# Finding the biaxial strain in the (001) plane at which Ta2SbAsO8 (P1) reaches a wanted minimum direct gap

I search for the biaxial strain in the (001) plane at which the minimum direct gap of Ta2SbAsO8 (P1) comes to 4.11 eV, accepting a deviation of 0.01 eV. Each run is a GLLB-SC calculation in GPAW. I did not relax the structures again, as this had been done beforehand with r2SCAN. The settings available to me are -1.5, -0.75, 0, +0.75 and +1.5 %, and nothing in between.

At 0 % I obtain 4.16 eV. Too high. I need a second run to see which way to move, and at -1.5 % I obtain 4.08 eV. From the last two points, a straight line gives roughly -0.94 %. The closest setting I can use is -0.75 %, and it gives 4.11 eV. That is close enough to the target of 4.11 eV, and I stop.

I collect all of these runs in the following table, in the order in which I made them.

```
strain (%)  minimum direct gap (eV)
0                              4.16
-1.5                           4.08
-0.75                          4.11
```